Screening films that contain aluminium for a target surface energy

Calculations with LDA in the unnamed plane-wave code, one candidate at a time, are used to find which of 12 films that contain aluminium has a surface energy of 0.803 J/m², allowing 0.060 J/m².

For every candidate, the mean nearest-neighbour distance is known from previous calculations, as the following table shows.

| candidate | crystal structure | film | mean nearest-neighbour distance (Å) |
|---|---|---|---|
| AlAgTe2(110) | I-42d | 6.6 Å | 2.593 |
| Al6CuIrMo(100) | I4mm | 6.0 Å | 2.472 |
| Al2Ga2As3P(11-20) | R3m | 7.9 Å | 2.376 |
| AlAs(10-10) | wurtzite | 13.9 Å | 2.408 |
| Al2CoNi(110) | P4/mmm | 5.9 Å | 2.394 |
| Al2GaInN4(100) | I-4 | 9.0 Å | 1.853 |
| TiAlO3(11-20) | R3c | 4.9 Å | 1.828 |
| AlCu(010) | C2/m | 6.0 Å | 2.445 |
| Al2GaP3(11-20) | P3m1 | 9.6 Å | 2.322 |
| GaAlP2(11-20) | P3m1 | 7.6 Å | 2.303 |
| Al7Ga(11-20) | R-3m | 5.5 Å | 2.751 |
| Al3GaIn2As6(100) | C2/m | 20.4 Å | 2.596 |

In earlier calculations on films that contain aluminium, a larger mean nearest-neighbour distance has mostly been accompanied by a lower surface energy, which gives the search a sensible direction. First in line is Al2Ga2As3P(11-20), with a calculated surface energy of 0.874 J/m². That is too high, so the next candidate should have a larger mean nearest-neighbour distance: AlAs(10-10), with 2.408 Å. It gives 0.794 J/m². At 0.794 J/m², AlAs(10-10) hits the target, and it took two runs to find it.